# Search for a specified mean nearest-neighbour distance among crystals that contain vanadium

Among 14 crystals that contain vanadium, a crystal with a mean nearest-neighbour distance of 2.62 Å within 0.02 Å is sought. The mean nearest-neighbour distance is obtained for one candidate after another from PBEsol calculations in VASP 6.6.1.

The mean atomic masses of the candidates are known beforehand and are tabulated below.

```
candidate	structure	mean atomic mass (u)
VW3O8	Cmmm	61
V3As	Pm-3n	57
HfVN2	Imm2	64
VMnBi2Br2	Pm	114
VMo3N4	P6_3/mmc	49
VAlC2	P6_3mc	25
Ti3VC2N2	Cm	31
V2CoAu	P4/mmm	89
VCuTeSe	Pmm2	80
TaNb2VAs2P2	Pmn2_1	79
VCoB2	I-4m2	33
V4AlGaBi2O16	P1	41
V2CoNiSi2	P-4m2	46
VCrB2	C2/m	31
```

For crystals that contain vanadium, earlier results indicate that the mean nearest-neighbour distance is mostly larger where the mean atomic mass is higher. This trend is used to select the next candidate. Starting with V4AlGaBi2O16, the calculation yields a mean nearest-neighbour distance of 1.81 Å. Since the result falls short of the target, the next candidate should have a higher mean atomic mass. This is VMnBi2Br2 (114 u), which gives 2.63 Å. This crystal meets the target of 2.62 Å within the tolerance and is the one sought.